# A screen of films with (11-20) faces by electron affinity

To find which of 12 films with (11-20) faces reached an electron affinity of 4.75 eV, within 0.10 eV, candidates were calculated singly with HSE06 in VASP. All crystal structures had been relaxed beforehand using PBE. The band gap of the candidates had been calculated before, and the values appear in the table below.

```json
[
  {"candidate": "Al4GaP5(11-20)", "crystal structure": "R3m", "film": "7.8 Å", "band gap (eV)": 2.107},
  {"candidate": "ScAlN2(11-20)", "crystal structure": "P3m1", "film": "5.0 Å", "band gap (eV)": 2.687},
  {"candidate": "NaCr2AgSe4(11-20)", "crystal structure": "–", "film": "8 Å, Ag at the surface", "band gap (eV)": 0.891},
  {"candidate": "MgCd2O3(11-20)", "crystal structure": "P3m1", "film": "8.7 Å", "band gap (eV)": 2.141},
  {"candidate": "Li4SeS(11-20)", "crystal structure": "R-3m", "film": "8.3 Å", "band gap (eV)": 4.179},
  {"candidate": "Li4BrCl3(11-20)", "crystal structure": "R-3m", "film": "9.3 Å", "band gap (eV)": 5.687},
  {"candidate": "InSb(11-20)", "crystal structure": "wurtzite", "film": "4.7 Å", "band gap (eV)": 1.994},
  {"candidate": "ZnBeO2(11-20)", "crystal structure": "P3m1", "film": "7.4 Å", "band gap (eV)": 4.131},
  {"candidate": "GaAlAs2(11-20)", "crystal structure": "R3m", "film": "6.1 Å", "band gap (eV)": 0.922},
  {"candidate": "Ga2In2AsP3(11-20)", "crystal structure": "R3m", "film": "6.1 Å", "band gap (eV)": 1.152},
  {"candidate": "SrCeO3(11-20)", "crystal structure": "P3m1", "film": "3.9 Å", "band gap (eV)": 3.753},
  {"candidate": "Al2BAs3(11-20)", "crystal structure": "P3m1", "film": "7.7 Å", "band gap (eV)": 1.519}
]
```

The choice of candidates drew on a pattern seen earlier in films with (11-20) faces: where the band gap was larger, the electron affinity was mostly smaller.

The first candidate was Li4SeS(11-20), with an electron affinity of 1.75 eV. The value was too low, pointing to a smaller band gap. The next candidate, NaCr2AgSe4(11-20) with 0.891 eV, gave 4.81 eV. This crystal met the target, and the search ended there.